Task: find which of 10 films with (11-20) faces has an electron affinity of 3.24 eV, within 0.06 eV. The electron affinity is calculated for one candidate at a time, with r2SCAN in the unnamed plane-wave code. Geometry relaxation was done with a different method, PBEsol, before these calculations.

Band gap for each candidate, known from earlier calculations:

```
candidate         crystal structure             film  band gap (eV)
MgZn2CdS4(11-20)               P3m1            3.9 Å            3.4
InCuO2(11-20)                   R3m            3.4 Å            1.0
MgSnAs2(11-20)                  R3m            6.4 Å            0.2
ZnHgSeS(11-20)                  R3m           16.3 Å            1.2
Ga4InAs5(11-20)                 R3m            4.1 Å            1.8
ZnS(11-20)                   P6_3mc            9.5 Å            3.2
GaIn2Sb3(11-20)                P3m1            4.5 Å            1.3
GeSn(11-20)                    P3m1  4.3 Å, H-capped            1.8
In4As2PN(11-20)                 R3m            8.1 Å            0.9
SnPb4Se5(11-20)                R-3m            8.6 Å            1.1
```

Guide for the choice: among films with (11-20) faces, a larger band gap has mostly come with a smaller electron affinity in earlier results. Start: In4As2PN(11-20), with an electron affinity of 4.41 eV. Above target. Next candidate: ZnS(11-20), whose band gap is larger at 3.2 eV. Result: 3.23 eV. This is the crystal in question, and the search is done.